For MgGeN2 (Pna2_1), the biaxial strain in the (100) plane is varied until the minimum direct gap reaches 2.142 eV within 0.020 eV, with each run calculated by PBE+D3 in SIESTA 5.4.2. At settings other than 0, +1, +2 and +3 %, no runs could be done.

Starting at 0 % gives a value of 2.549 eV. With the first run at the limit of the range and its value too high, only the settings on the far side were left to try. +2 % came next and gave 2.291 eV. A straight line through the last two runs reaches the target at about +3.2 %. The nearest available setting is +3 %, which gives 2.130 eV. The result lies close enough to 2.142 eV to count as a match, and the search stopped here.